Log: lattice parameter c of V2Cu3Ir3 (P-4m2) as a function of pressure

Goal: a lattice parameter c of 7.412 Å for V2Cu3Ir3 (P-4m2), within 0.007 Å, by tuning the pressure. Calculations: PBEsol in VASP. I can only run the calculations at 0, 5, 10, 15 and 20 GPa.

I started at 0 GPa and got 7.544 Å. So far the result is too high. I know that pressure usually shortens the lattice parameters, so the next setting to try was 5 GPa. It gave 7.507 Å. By a straight line through the last two results, the target lies at about 17.8 GPa. I ran the nearest setting, 20 GPa, and got 7.411 Å. That matches 7.412 Å within tolerance. Done.